# Screening crystals that contain hafnium by band gap

Calculations with LDA in GPAW 26.7.0 are used to find which of 12 crystals that contain hafnium reaches a band gap of 3.103 eV, within 0.200 eV. We go through the candidates one by one. These results rest on structures relaxed with PBEsol, which is another method than the one used here. The mean atomic mass is already known for every candidate. It is listed below.

```
candidate	structure	mean atomic mass (u)
HfTiO4	Pmc2_1	48.4
Sr2ZrHfO6	I4/m	54.1
BaHfAl2O6	Imm2	46.6
HfSnO4	Pmmm	60.2
HfSnS4	Imma	70.9
HfTiSe4	Pc	90.4
HfTiW2Si4	Pm	88.3
Hf3Ge3N8	R3	61.8
HfSi2O6	C222	36.7
HfTiO4	C2/m	48.4
HfTaAl3C4	P-6m2	54.3
MgHfTiO5	Amm2	41.3
```

In earlier results for crystals that contain hafnium, crystals with a higher mean atomic mass mostly show a smaller band gap. The choice of candidate follows this trend.

We start the search with HfTiO4 (C2/m) and obtain 2.568 eV. Too low. To bring the value up, we move to a lower mean atomic mass. The next candidate is MgHfTiO5 with 41.3 u, and it gives 3.049 eV. The calculation for MgHfTiO5 gives 3.049 eV, which is close enough. This is the answer.